At what biaxial strain in the (001) plane does the volume per atom of Mg2ZnCdO4 (P4/mmm) come to 10.872 Å³, within 0.030 Å³? Calculations with SevenNet-l3i5 in SevenNet 0.13.0 provide the answer. Only a fixed set of settings could be run, namely -3, -1.5, 0, +1.5 and +3 %.

My first calculation was made at 0 % and gave 11.050 Å³. The last result was too high, and because stretching a crystal usually gives it more volume, the following run used -1.5 %. It returned 10.885 Å³. With this value inside the tolerance, I ended the search, having made two runs.